**Screening crystals that contain indium for a set maximum zone-centre phonon frequency without LO shift**

Among 10 crystals that contain indium, we are looking for one whose maximum zone-centre phonon frequency without LO shift is 634.2 cm⁻¹, to within 20.0 cm⁻¹. Each candidate is calculated in turn with LDA in CP2K.

Here are the values of volume per atom for the candidates, known from earlier calculations.

```
candidate  structure  volume per atom (Å³)
GaInSb2         R-3m                24.816
ScGa2InO6      P-3m1                11.057
InN         wurtzite                15.270
AlInSbAs        Pmm2                27.760
In2SeS         P-3m1                26.752
Ga2InBi2P      I-4m2                28.375
AlInBiAs         R3m                29.080
Sc2AlInN4       P2/m                10.629
In2BiSb         P4mm                28.105
ScInO3      P6_3/mmc                12.460
```

Among crystals that contain indium, a larger volume per atom usually goes with a lower maximum zone-centre phonon frequency without LO shift, according to earlier results. This helps us decide which candidate to try next.

Our first calculation is for Ga2InBi2P, with a result of 293.2 cm⁻¹. We are too low, which points to a crystal with a smaller volume per atom. With 15.270 Å³, InN fits, and it gives 582.1 cm⁻¹. A linear estimate from the last two results suggests a volume per atom of roughly 12.907 Å³. ScInO3, with 12.460 Å³, is the nearest candidate left, and its result is 660.6 cm⁻¹. After three runs, we have to stop here. The results and the search rule point to a volume per atom somewhere from 12.460 Å³ to 15.270 Å³, and no candidate we have not yet tried lies in that window. The nearest we came was ScInO3's value of 660.6 cm⁻¹.